We search 10 crystals that contain aluminium for a band gap of 2.6 eV, within 0.2 eV, and calculate the band gap for one candidate at a time with WC in SIESTA 5.4.2. The table below lists the formation energy for each candidate, taken from earlier calculations.

\begin{tabular}{lrr}
\hline
candidate & structure & formation energy (eV/atom) \\
\hline
TaAl & WC type & -0.1719 \\
Al3In & P-6m2 & 0.1243 \\
AlBiO3 & R3c & -2.3163 \\
AlAs & zinc blende & -0.4823 \\
Al2Ga2As3P & Pm & -0.4087 \\
ScAlO3 & R-3 & -3.4065 \\
Sc4AlGa2InN8 & Cm & -1.3989 \\
AlAg3O3 & R32 & -0.8219 \\
Al6SbAs5 & Cm & -0.3957 \\
LaLuAl2O6 & Imm2 & -3.4482 \\
\hline
\end{tabular}

For crystals that contain aluminium, earlier results link a higher formation energy to a smaller band gap in most cases, and this guides the choice.

The first candidate is Sc4AlGa2InN8, and its band gap is 0.8 eV.

To raise the result, we look for a crystal with a lower formation energy. AlBiO3, at -2.3163 eV/atom, gives 2.5 eV.

The result falls within the tolerance, so this is the crystal the search is after.